Selection from crystals of space group P6_3mc on the basis of band gap

Among 12 crystals of space group P6_3mc, the one with a band gap of 1.14 eV, within 0.20 eV, was sought. The band gap was calculated for one candidate at a time at the PBEsol level with GPAW. The candidates are listed below together with their known mean atomic mass.

\begin{tabular}{lr}
\hline
candidate & mean atomic mass (u) \\
\hline
MgTe & 76.0 \\
SiCO4 & 17.3 \\
CdSe & 95.7 \\
H4NF & 6.2 \\
LuCdGe & 120.0 \\
Si2GeC & 35.2 \\
CeCuSn & 107.5 \\
Al2InN3 & 35.1 \\
TiCO4 & 20.6 \\
RuWCN & 77.7 \\
Hg3AsSe4I & 124.4 \\
Si2PbC3 & 49.9 \\
\hline
\end{tabular}

Among crystals of space group P6_3mc, a higher mean atomic mass has been found in earlier results to go mostly with a smaller band gap, and the selection was guided accordingly.

For Si2PbC3, the first candidate, the band gap was calculated as 0.43 eV. Since the value fell short of the target, Si2GeC, with a lower mean atomic mass of 35.2 u, was calculated next, yielding 0.00 eV. The result for Si2GeC moved away from the target, contrary to the rule of thumb, which indicates that the mean atomic mass is not the only factor. The search was nevertheless continued. A crystal with a lower mean atomic mass was required, since the result was too low. For TiCO4, with 20.6 u, the calculation yielded 3.56 eV. Fitting a straight line to the last two results pointed to a mean atomic mass of about 30.5 u. Next was Al2InN3, with 35.1 u, the nearest available. Result: 1.27 eV. Since this result lies within the tolerance, the search was concluded with this crystal.